This search runs through 8 aluminium-doped crystals, one calculation at a time, until one has a substitution energy of -2.8 eV, within 0.1 eV. All calculations use r2SCAN in the unnamed code. Here is the change in volume per atom for each candidate, as found in earlier calculations.

| candidate | crystal structure | defect | change in volume (%) |
|---|---|---|---|
| PbO2 | Pnma | Al-doped, cell of 24 atoms | -2.22 |
| Ag | fcc | Al-doped, cell of 27 atoms | -0.32 |
| BaSn3S4 | Pm | Al-doped, cell of 32 atoms | -1.09 |
| Ta5Si3 | I4/mcm | Al-doped, cell of 32 atoms | 0.64 |
| WSi2 | I4/mmm | Al-doped, cell of 27 atoms | 0.83 |
| V2GaC | P6_3/mmc | Al-doped, cell of 32 atoms | 0.03 |
| SnPb4TeSe4 | Cm | Al-doped, cell of 30 atoms | -2.16 |
| RuB2 | Pmmn | Al-doped, cell of 24 atoms | 4.68 |

Earlier results for aluminium-doped crystals show that those with a larger change in volume per atom mostly have a higher substitution energy as well. This trend guides the choice among the candidates.

Starting with Al-doped SnPb4TeSe4, we find a substitution energy of 0.8 eV.

To bring the value down toward the target, we take Al-doped PbO2, with a smaller change in volume per atom of -2.22 %. Its result is -2.8 eV.

With this, the target of -2.8 eV is met within the tolerance, and the search among the crystals is over.